The task is to find which of 13 crystals of three elements has a band gap of 2.9 eV, within 0.2 eV. The band gap is calculated one candidate at a time with HSE06 in the unnamed code. The structures were not relaxed with the same method. That step had been done with PBEsol beforehand. For each candidate, the mean atomic mass is already known, as listed below.

```
candidate         structure  mean atomic mass (u)
Mg2SeS                 R-3m                 39.91
AlGa2As3                 Pm                 65.20
Fe3PO7                  R3m                 28.23
In2SbAs               P-4m2                106.58
HfGeN2                  R3m                 69.78
InAlN2                 P3m1                 42.45
Mn3Ge2Pb             P6/mmm                 86.21
RuPbO3     cubic perovskite                 71.25
Ni2AsBr               P-4m2                 68.05
MgSiO3                  R3c                 20.08
CaMg2S3               P-3m1                 30.81
Cr2NiO4              spinel                 32.38
FeSbTe               P2_1/c                101.73
```

A helpful pattern from earlier work on crystals of three elements is that those with a higher mean atomic mass mostly have a smaller band gap. We can use that to decide which candidate to try.

Starting with In2SbAs, the calculated band gap is 0.2 eV. Too low, so the next choice is a crystal whose mean atomic mass is lower. That is HfGeN2, at 69.78 u, and it comes out at 1.1 eV. That is too low, so the next candidate should have a lower mean atomic mass: Mg2SeS, with a mean atomic mass of 39.91 u. It gives 2.9 eV. This crystal is the answer, since its result is within the tolerance of the target.